Finding the strain along [001] under uniaxial stress that gives NbSi2BiO8 (I-4m2) a chosen minimum direct gap

I tried to determine the strain along [001] under uniaxial stress at which NbSi2BiO8 (I-4m2) reaches a minimum direct gap of 0.87 eV, allowing a deviation of 0.01 eV. All runs were done with PBEsol in CP2K 2026.2. Runs were possible only at 0, +0.75, +1.5 and +2.25 %, so I had to choose from these values.

My first run, at 0 %, gave 1.01 eV. The starting setting was already at the limit of the range, and the value was too high, so only one direction was left to search. The run with +0.75 % gave 0.95 eV. A straight line through the last two runs reaches the target at about +1.75 %. The nearest setting I could use was +1.5 %, and it gave 0.89 eV. To go further in the same direction, I ran +2.25 % next and obtained 0.83 eV. Neither +1.5 % nor +2.25 % gives a result within the tolerance of the target, although the target of 0.87 eV lies between their results and the two settings are neighbours. The best I could get was 0.89 eV with +1.5 %. A straight line between the two results reaches the target at roughly +1.75 %.